## Which strain along [100] under uniaxial stress brings the transverse strain of Hf2NbIrO8 (Cmm2) to a set value?

Which strain along [100] under uniaxial stress gives Hf2NbIrO8 (Cmm2) a transverse strain of 0.39 %, to within 0.04 %? Runs with LDA in VASP 6.6.1 settle the question. For this task, you pick your runs from -2.4, -1.2, +1.2 and +2.4 % and from nothing else.

You start at -1.2 % and obtain 0.20 %.

So far the result is too low. We know that a crystal that is stretched in one direction usually shrinks across it. This tells us which side to search, and the next run uses -2.4 %, which gives 0.41 %.

This lies within the tolerance, so the search stops.

Between the runs, the value would hit exactly 0.39 % near -2.29 %.